Identification of a crystal with a given electron affinity among films with (11-20) faces

Calculations with HSE06 in VASP 6.6.1 are used to find, among 8 films with (11-20) faces, one with an electron affinity of 4.31 eV within 0.07 eV. Each calculation treats a single candidate. Structural relaxation preceded the calculations and was carried out with PBEsol.

The band gap of each candidate is known from earlier calculations and is listed in the following table.

| candidate | crystal structure | film | band gap (eV) |
|---|---|---|---|
| MgS2(11-20) | R-3m | 7.9 Å | 2.29 |
| ScAgS2(11-20) | R3m | 3.7 Å | 3.06 |
| AlGaPN(11-20) | P3m1 | 5.3 Å | 2.00 |
| Al3Sb2As(11-20) | P3m1 | 10.6 Å | 1.12 |
| CuCl(11-20) | wurtzite | 3.7 Å | 3.32 |
| CaMgTe2(11-20) | P3m1 | 11.8 Å | 3.24 |
| MgSnO3(11-20) | R-3 | 10.6 Å | 2.87 |
| Si3Ge(11-20) | P3m1 | 5.8 Å, H-capped | 2.90 |

Earlier results for films with (11-20) faces show that those with a larger band gap mostly have a smaller electron affinity. This guides the choice of the next candidate. Starting with Si3Ge(11-20), one obtains 2.70 eV. The value lies below the target. Choosing a smaller band gap, the next candidate is Al3Sb2As(11-20) at 1.12 eV, giving 4.28 eV. This is the crystal that was looked for, and the search stops here.